Calculations with PET-OMat-S in UPET, made for one candidate at a time, are used to identify which of 15 crystals of space group Pm-3m that contain oxygen has a transverse speed of sound of 5.14 km/s, within 0.10 km/s.

Earlier calculations give the mean nearest-neighbour distance of each candidate, as listed below.

<table>
<tr><th>candidate</th><th>mean nearest-neighbour distance (Å)</th></tr>
<tr><td>Mg3ZnO4</td><td>2.1391</td></tr>
<tr><td>SrCd3O4</td><td>2.4472</td></tr>
<tr><td>CdCu3O4</td><td>2.2111</td></tr>
<tr><td>Ba3SrO4</td><td>2.7652</td></tr>
<tr><td>SrEu3O4</td><td>2.5571</td></tr>
<tr><td>CdSn3O4</td><td>2.5189</td></tr>
<tr><td>SbO</td><td>2.3339</td></tr>
<tr><td>Cd3CoO4</td><td>2.3451</td></tr>
<tr><td>FeNi3O4</td><td>2.1356</td></tr>
<tr><td>Fe3NiO4</td><td>2.1790</td></tr>
<tr><td>MgZn3O4</td><td>2.1606</td></tr>
<tr><td>Ca3TaO4</td><td>2.3491</td></tr>
<tr><td>SrCo3O4</td><td>2.2969</td></tr>
<tr><td>NbO</td><td>2.1310</td></tr>
<tr><td>TiO</td><td>2.0360</td></tr>
</table>

Previous results show a trend within crystals of space group Pm-3m that contain oxygen: a larger mean nearest-neighbour distance mostly goes with a lower transverse speed of sound. The search uses this to choose. For the first candidate, CdSn3O4, the transverse speed of sound comes out as 2.13 km/s. Too low a result leads to TiO, a candidate with a smaller mean nearest-neighbour distance (2.0360 Å). The calculation gives 5.15 km/s. The target is met by TiO, which gives 5.15 km/s. In total, two runs were needed.